We search among 9 crystals of space group R-3m that contain nitrogen for one with an effective electron mass of 0.228 mₑ. A difference of 0.020 mₑ is allowed. Each candidate is calculated in turn with PBEsol in VASP. Earlier calculations give the minimum direct gap of each candidate. The table below lists them.

```
candidate  minimum direct gap (eV)
Ga6InN7                      0.776
Li4BrN                       1.873
MgSnN2                       2.105
Sc2GaInN4                    2.204
ZnGeN2                       1.023
ZnCN2                        3.245
ZnSiN2                       2.785
SnCN2                        1.415
GaIn3N4                      0.371
```

The minimum direct gap helps us here. In earlier results for crystals of space group R-3m that contain nitrogen, crystals with a larger minimum direct gap mostly also had a larger effective electron mass.

1. Our first choice is SnCN2. The calculated effective electron mass is 0.441 mₑ.
2. This lies above the target. So we move to a smaller minimum direct gap. Ga6InN7 has 0.776 eV and gives 0.221 mₑ.

This is the crystal we want. It took two runs to find it.